A search through crystals that contain germanium for a specific band gap

Out of 13 crystals that contain germanium, the goal is one with a band gap of 3.6 eV, within 0.2 eV. Candidates are calculated one after another with PBE in ABINIT 10.8.3. Earlier calculations give the following formation energies for the candidates:

| candidate | formation energy (eV/atom) |
|---|---|
| GeSiC2 (P3m1) | 0.06 |
| Si2GeSnO8 (Pm) | −1.98 |
| Si5Ge8Sn3 (Cm) | 0.06 |
| Hf2GeO6 (C222) | −2.68 |
| TiGeO4 (Pnc2) | −2.28 |
| Si11Ge (Cm) | 0.01 |
| TiGeO4 (P-4m2) | −2.13 |
| Li4GeO4 (Cmcm) | −1.99 |
| SiGe (R3m) | 0.02 |
| MgZnGe2O6 (R3) | −1.80 |
| BeGeAs2 (R3m) | −0.12 |
| CsGeBr3 (R3m) | −1.23 |
| Ge3Pb (P3m1) | 0.21 |

A rule of thumb from earlier work on crystals that contain germanium: where the formation energy is higher, the band gap is mostly smaller. This guides the choice here.

First up is TiGeO4 (P-4m2), with a band gap of 2.0 eV. Too low. A lower formation energy should help, so Hf2GeO6 is next, with a formation energy of −2.68 eV/atom, and it gives 4.4 eV. Drawing a straight line through the last two points, the target sits near a formation energy of −2.50 eV/atom. The closest remaining crystal is TiGeO4 (Pnc2), at −2.28 eV/atom, which gives 2.4 eV. Result after three runs: no crystal found. What we computed and the rule behind the search both point to a formation energy between −2.68 eV/atom and −2.28 eV/atom for the crystal we are after. Every untried candidate falls outside that range. The closest was Hf2GeO6, at 4.4 eV.